I looked for the strain along [11-20] under uniaxial stress that brings the volume per atom of Mg2TiSiO6 (R3) to 9.223 Å³, within 0.009 Å³, using PBEsol in VASP and trying one setting after another. I should add that I can only run the calculations at -2.4, -1.2, 0, +1.2 and +2.4 % and at nothing in between.

To begin with I tried +2.4 %, which gave 9.398 Å³. Since the value was too high and stretching a crystal usually gives it more volume, the sensible next step was 0 %. It gave 9.289 Å³.

On a straight line through the previous two points the target falls at about -1.5 %. Taking the nearest setting, -1.2 %, gave 9.241 Å³. The value moved toward the target without reaching it, so the next run was at -2.4 %, further in the same direction, and came out at 9.196 Å³. No setting reached the target in the end. -2.4 % and -1.2 % are neighbours among the available settings, and 9.223 Å³ lies between their results, yet neither result falls within the tolerance. The closer of the two is -1.2 %, with 9.241 Å³, and a straight line between them reaches the target at about -1.7 %.